Searching films that contain manganese for a wanted surface energy

The task is to pick, from 10 films that contain manganese, one with a surface energy of 1.2 J/m², allowing 0.1 J/m² either way. The surface energy of each candidate is calculated with PET-OMat-S in UPET 0.3.1, one at a time. Before starting, it helps to look at the mean nearest-neighbour distance of the candidates, which earlier calculations have already provided.

```json
[
  {"candidate": "Mn2AlAu(110)", "crystal structure": "Pmmm", "film": "9.0 Å", "mean nearest-neighbour distance (Å)": 2.6677},
  {"candidate": "MnCr3AlGa(110)", "crystal structure": "P4mm", "film": "4.1 Å", "mean nearest-neighbour distance (Å)": 2.3406},
  {"candidate": "MnSe2(001)", "crystal structure": "Pa-3", "film": "8.7 Å", "mean nearest-neighbour distance (Å)": 2.3969},
  {"candidate": "Mn2GaCo(110)", "crystal structure": "F-43m", "film": "6.0 Å", "mean nearest-neighbour distance (Å)": 2.4447},
  {"candidate": "MnWSi2(010)", "crystal structure": "Amm2", "film": "6.0 Å", "mean nearest-neighbour distance (Å)": 2.4030},
  {"candidate": "MnZn(110)", "crystal structure": "CsCl type", "film": "8.5 Å", "mean nearest-neighbour distance (Å)": 2.6234},
  {"candidate": "MnSi(001)", "crystal structure": "P2_13", "film": "8.9 Å", "mean nearest-neighbour distance (Å)": 2.3369},
  {"candidate": "YMnSi(100)", "crystal structure": "P4/nmm", "film": "3.9 Å", "mean nearest-neighbour distance (Å)": 2.5545},
  {"candidate": "MnAu2(001)", "crystal structure": "I4/mmm", "film": "17.4 Å", "mean nearest-neighbour distance (Å)": 2.7872},
  {"candidate": "MnRh2Sn(110)", "crystal structure": "Heusler", "film": "6.6 Å", "mean nearest-neighbour distance (Å)": 2.6383}
]
```

To choose among the candidates, we relied on a trend seen in earlier results for films that contain manganese: a larger mean nearest-neighbour distance mostly goes with a lower surface energy.

1. First we calculate MnWSi2(010), which gives 2.2 J/m².
2. The result is above the target. Following the rule of thumb, we turn to a larger mean nearest-neighbour distance and try Mn2AlAu(110) (2.6677 Å), which gives 1.2 J/m².

So this is the crystal that was sought, and the search ends at this point.